### Finding the biaxial strain in the (001) plane at which ZrHf2TiN4 (P2/m) reaches a set volume per atom

Using PET-OMat-S in UPET, runs at several settings of biaxial strain in the (001) plane are made until the volume per atom of ZrHf2TiN4 (P2/m) lies within 0.010 Å³ of 11.222 Å³. Results can be obtained for -1.5, -1, -0.5 and 0 %, and for no other settings.

Run one is made at 0 % and gives 11.355 Å³. So far the result is too high, and stretching a crystal usually gives it more volume. This points to -0.5 % as the next setting. It gives 11.290 Å³. By a linear estimate from the last two runs, the target lies near -1.02 %. The closest setting available, -1 %, gives 11.226 Å³. Since this lies within the tolerance of the target value, no further runs are needed.